The question addressed by these AM05 calculations in VASP is at which share of Pt replaced by Pd the density of states near the Fermi level of SrPt2 (cubic Laves) equals 0.53 states/eV per atom, within a tolerance of 0.01 states/eV per atom. The crystal structures used here had been relaxed beforehand with r2SCAN. Only the settings 0, 25, 50, 75 and 100 % were available for the runs.

At 25 %, the first calculation gives a value of 0.55 states/eV per atom. As the result is too high and the direction of change is not yet known, we try 50 % next and obtain 0.53 states/eV per atom. This meets the target of 0.53 states/eV per atom within the tolerance, so the search stops after two runs.